### CsAg2Br3 (Cmcm) and share of Br replaced by Cl: a step-by-step search for a wanted lattice parameter b

The task is to find the share of Br replaced by Cl at which CsAg2Br3 (Cmcm) has a lattice parameter b of 13.035 Å, give or take 0.030 Å. We use r2SCAN in VASP and try one setting after another. Only 0, 33.3, 66.7, 83.3 and 100 % are available as settings for the runs, and any answer must be chosen from among them.

A first run at 0 % gives us 13.570 Å.

Since the first run sat at the edge of the available settings and its value was too high, all remaining candidates lie on one side. Of these, 66.7 % comes next, and it gives 13.473 Å.

That step helped, though not enough. Going further, to 100 %, we get 13.029 Å.

The result lies within the tolerance, which means the search is finished. Reaching 13.035 Å took three runs.

For a more precise answer, interpolation between the runs puts exactly 13.035 Å at about 99.5 %.